Among 13 crystals that contain iron, the one with a longitudinal speed of sound of 4.896 km/s, within 0.100 km/s, was sought. The longitudinal speed of sound was calculated for one candidate at a time with PBEsol in VASP 6.6.1. The volume per atom of each candidate, as known from earlier calculations, is listed in the following table.

| candidate | volume per atom (Å³) |
|---|---|
| FeRu2Sn (Heusler) | 14.5 |
| FeTe2 (Pnnm) | 20.4 |
| FeSi2 (P4/mmm) | 12.2 |
| FeRu3 (Cu3Au type) | 12.7 |
| Mn2FeNi (P4/mmm) | 11.2 |
| TiFe2Sn (Heusler) | 13.2 |
| FePt (P4/mmm) | 13.3 |
| HfVFe2 (Heusler) | 13.1 |
| VFeP (half-Heusler) | 12.3 |
| Nb3VFe4Sb4 (P-43m) | 16.7 |
| CaFeO2 (P4/mmm) | 11.3 |
| Fe2Ni3Pt (P4/mmm) | 11.6 |
| LiFePt2 (P4/mmm) | 13.2 |

Earlier results for crystals that contain iron show that those with a larger volume per atom mostly have a lower longitudinal speed of sound. This relation was used to guide the choice of candidates.

The first candidate is HfVFe2, whose longitudinal speed of sound was calculated as 5.095 km/s. Too high a result led to the choice of a crystal with a larger volume per atom, namely FePt (13.3 Å³), which yielded 4.952 km/s. The target is met by FePt, at 4.952 km/s.